This part of the work searches over share of N replaced by Cl for GaN (wurtzite) until its lattice parameter c matches 5.180 Å to within 0.050 Å, using PBEsol calculations in the unnamed plane-wave code. Runs are only possible at 0, 5.56, 12.5 and 25 %.

Starting from 25 %, we get 6.333 Å. A value that is too high from the very end of the range narrows things down to one side. Our next run therefore used 12.5 %, and it returned 5.402 Å. The last step helped but did not reach the target, so we continued to 0 %. The result is 5.185 Å. That is within the tolerance, so the search ends here after three runs.